### How the biaxial strain in the (10-10) plane sets the volume per atom of SiGe (P-6m2)

Using the chgnet package with CHGNet 0.3.0, we search for the biaxial strain in the (10-10) plane at which the volume per atom of SiGe (P-6m2) equals 22.19 Å³ to within 0.03 Å³. Calculations can be run only at the settings 0, +0.8, +1.6 and +2.4 %.

We begin at 0 %, which gives 22.03 Å³.

The result is too low. Physics helps with the next choice here: stretching a crystal usually gives it more volume. Following this, we move to +0.8 %, which gives 22.20 Å³. The run at +0.8 % gives 22.20 Å³, close enough to 22.19 Å³, and the search ends after two runs.